**Finding the biaxial strain in the (111) plane at which AlNi (CsCl type) reaches a target in-plane stress**

To determine at which biaxial strain in the (111) plane the in-plane stress of AlNi (CsCl type) comes to -2.968 GPa (within 0.600 GPa), we performed a series of EAM calculations with LAMMPS. Runs can be carried out only at -1.6, -0.8, +0.8 and +1.6 %, with no intermediate settings.

A first calculation at +1.6 % gives a value of 5.345 GPa. It is known that more stretching needs more tensile stress. As the value reached so far is too high, the search moves to the side this points to, where -0.8 % gives -3.009 GPa. The value is within the tolerance, which ends the search. Interpolation between the runs places the setting for exactly -2.968 GPa at roughly -0.788 %.